**A crystal with a set Young's modulus, chosen from crystals of space group I-42d**

One candidate at a time, SevenNet-0 calculations in SevenNet give the Young's modulus of 12 crystals of space group I-42d, with the aim of reaching 148.67 GPa within 5.00 GPa.

Earlier calculations provide the volume per atom for every candidate, as listed in the table.

| candidate | volume per atom (Å³) |
|---|---|
| MgSiAs2 | 24.1 |
| CdGeP2 | 23.2 |
| CdGeAs2 | 26.4 |
| MgGeN2 | 12.1 |
| Si2PbN4 | 12.2 |
| Al2GeSe | 23.8 |
| CdSiP2 | 21.7 |
| MnCdS2 | 23.9 |
| Ga2GeS | 22.9 |
| ZnBeS2 | 17.1 |
| MnCdSe2 | 27.8 |
| GaBAs2 | 18.1 |

Since earlier results for crystals of space group I-42d show that those with a larger volume per atom mostly have a lower Young's modulus, the volume per atom of each candidate offered a guide to where its Young's modulus would lie.

Al2GeSe is calculated first. Its Young's modulus is 46.18 GPa.

With the value too low, a candidate with a smaller volume per atom follows. Si2PbN4, whose volume per atom is 12.2 Å³, gives 150.64 GPa.

This crystal is the one that was looked for, and the search ends after two runs.